At which biaxial strain in the (0001) plane does the mean nearest-neighbour distance of RbLaAsCl (R3m) reach 3.089 Å, within 0.001 Å? Calculations with PBEsol in VASP answer this. Only the settings -1, -0.5, 0, +0.5 and +1 % are available for calculation.

We start at 0 % and obtain 3.085 Å. The value so far is too low. Since stretching a crystal usually moves its atoms apart, the next run moves to +1 %, which gives 3.094 Å. A linear estimate places the target around +0.44 %. We take the nearest setting, +0.5 %, and obtain 3.089 Å. This result lies close enough to the target of 3.089 Å, and the search ends after three runs.